I looked for a crystal among 13 crystals that contain lutetium with a band gap of 3.33 eV, within 0.20 eV, calculating the band gap for one candidate at a time with r2SCAN in VASP 6.6.1. From earlier calculations, I have the following values of mean nearest-neighbour distance for the candidates.

| candidate | mean nearest-neighbour distance (Å) |
|---|---|
| LuAl2CNO (R-3m) | 1.99 |
| LuPdBi (half-Heusler) | 2.86 |
| LuScS3 (Pnma) | 2.59 |
| LuAl2BiO6 (R3) | 1.97 |
| LuVO4 (I4_1/amd) | 1.80 |
| Lu5YAl2N2 (I4/mmm) | 2.51 |
| LuInAu2 (Heusler) | 2.97 |
| LuAl3C3 (P6_3/mmc) | 2.08 |
| LuAgO2 (R-3m) | 2.11 |
| Lu2Si2O7 (Fd-3m) | 1.88 |
| LuBi2IO4 (P4/mmm) | 2.43 |
| LuScAlInO6 (R3) | 2.00 |
| La2LuInO6 (R3) | 2.23 |

Among crystals that contain lutetium, a larger mean nearest-neighbour distance has mostly gone with a smaller band gap in earlier results, and I chose candidates accordingly.

1. Starting with LuAl3C3, I obtain 0.28 eV.
2. The value is below the target. Moving to a smaller mean nearest-neighbour distance, I calculated Lu2Si2O7, whose mean nearest-neighbour distance is 1.88 Å, and found 5.69 eV.
3. The last two results, joined by a straight line, point to a mean nearest-neighbour distance of about 1.97 Å. Among those left, LuAl2BiO6 is closest, at 1.97 Å. It yields 3.51 eV.

With this result, the crystal meets the target value 3.33 eV, and no further candidates were needed.